Tuning the volume per atom of Si3Ge4Sn2C (P3m1) by pressure

The aim here is to find the pressure at which the volume per atom of Si3Ge4Sn2C (P3m1) reaches 21.27 Å³, within 0.10 Å³. The calculations use GFN1-xTB in tblite 0.8.0. Calculations were possible only at 0, 2, 4 and 8 GPa.

At 0 GPa, the first calculation gives 22.27 Å³. The value so far is too high. Since pressure lowers the volume per atom, the next setting should lie on the side that corrects this, so we try 4 GPa, which gives 21.28 Å³. That is close enough to the target of 21.27 Å³, and the search stops after two runs.